This search uses revPBE+D3(BJ) in the unnamed code to find the biaxial strain in the (001) plane at which SnO2 (I4_1/amd) reaches a static permittivity of 10.29 within 0.05. The available settings are -1.2, 0, +1.2 and +2.4 %. Any answer therefore has to be one of these values.

We begin at 0 % and obtain 10.01. This is too low, and a single run does not tell us which way to go. So we make a second run, at +1.2 %, which gives 10.32.

The value is within the tolerance, which completes the search after two runs. Interpolated between the runs we have, a value of exactly 10.29 lies at about +1.08 %.